At which pressure does the density of K2AgWBr6 (Fm-3m) come to 4.688 g/cm³, within a tolerance of 0.030 g/cm³? This is established through calculations with PET-MAD-S 1.6 using UPET. Only the settings 0, 1, 2 and 4 GPa are accessible to calculation.

A first calculation is carried out at 0 GPa and returns 4.542 g/cm³. It is known that pressure raises the density. As the value at this stage is too low, the search proceeds to 1 GPa, which gives 4.692 g/cm³. The result is therefore close enough to the target of 4.688 g/cm³, and the search ends after two runs.